We have 9 films that contain iron. We want one with a maximum atomic spin moment of 2.199 μB, give or take 0.040 μB. Each candidate is calculated in turn, using PW91 in GPAW. All structures had already been relaxed with PBE. The calculations here used those structures.

Each candidate's density of states near the Fermi level is known from earlier calculations. The table lists them.

\begin{tabular}{lrrr}
\hline
candidate & crystal structure & film & DOS within 0.2 eV of the Fermi level (states/eV per atom) \\
\hline
FeReMo(001) & – & 13 Å, Re at the surface & 1.0 \\
Ga2Fe5B3(001) & – & 7 Å, Ga at the surface & 0.7 \\
MnFe4(111) & – & 8 Å, Mn at the surface & 1.4 \\
KFe2As2(101) & I4/mmm & 3.6 Å & 0.7 \\
FeB(001) & – & 7 Å, B at the surface & 0.8 \\
FeCo(100) & C2/m & 4.2 Å & 1.5 \\
Fe4Ni(111) & – & 8 Å, Ni at the surface & 1.0 \\
FeMo2(001) & – & 13 Å, Mo at the surface & 0.9 \\
Fe4Ag(111) & – & 8 Å, Ag at the surface & 0.9 \\
\hline
\end{tabular}

In earlier results for films that contain iron, density of states near the Fermi level and maximum atomic spin moment mostly rise together. So we pick candidates by their density of states near the Fermi level. First up: FeB(001). We get a maximum atomic spin moment of 1.722 μB. With the result below the target, the search moved to FeReMo(001), whose density of states near the Fermi level is higher at 1.0 states/eV per atom, and obtained 2.225 μB. This crystal meets the target, 2.199 μB, and we stop after two runs.